For GaAlSb2 (P-4m2), which pressure gives a mean nearest-neighbour distance of 2.6741 Å, within 0.0030 Å? Each run is a PBE calculation in GPAW 26.7.0. The set of possible settings is fixed. It consists of 0, 1, 2 and 4 GPa.

First run: 0 GPa, giving 2.6904 Å. Because pressure usually brings the atoms closer together and the current value is too high, the next setting to try is 1 GPa. This yields 2.6728 Å. The target was 2.6741 Å. This result is within the tolerance, so the search ends. The runs, interpolated, place exactly 2.6741 Å near 0.93 GPa.